# A crystal with a target mean nearest-neighbour distance from a set of crystals of space group Imm2 that contain silicon

Target: a mean nearest-neighbour distance of 2.339 Å, within 0.030 Å, among 10 crystals of space group Imm2 that contain silicon. Each candidate is calculated in turn with PBE in VASP. Each candidate's mean atomic mass is already available, as listed below.

```
candidate,mean atomic mass (u)
CoNiIrSi6,53.15
SiSn2,88.50
Si3Ge2Sn,58.04
SiPb2,147.49
SiGe2,57.78
Hf3Si3N8,52.27
CoPdRuSi6,48.33
Si3SnO8,27.58
Si8GeC,30.93
VW3Si4Ge4,83.78
```

For crystals of space group Imm2 that contain silicon, earlier results show mean atomic masses and mean nearest-neighbour distances rising together in most cases, and the choice of candidates follows this.

The search begins with SiPb2, at 2.779 Å.

To lower the result, SiSn2 is chosen for its lower mean atomic mass of 88.50 u. It gives 2.664 Å.

This is too high, so a crystal with a lower mean atomic mass is next: Hf3Si3N8, at 52.27 u. It gives 1.810 Å.

A straight line through the last two results puts the target at a mean atomic mass of about 74.71 u. Of those left, VW3Si4Ge4 comes nearest (83.78 u) and gives 2.626 Å.

The result is too high. Next is CoNiIrSi6, whose mean atomic mass is lower (53.15 u), giving 2.343 Å.

The result is within tolerance, and the search ends with this crystal after five runs.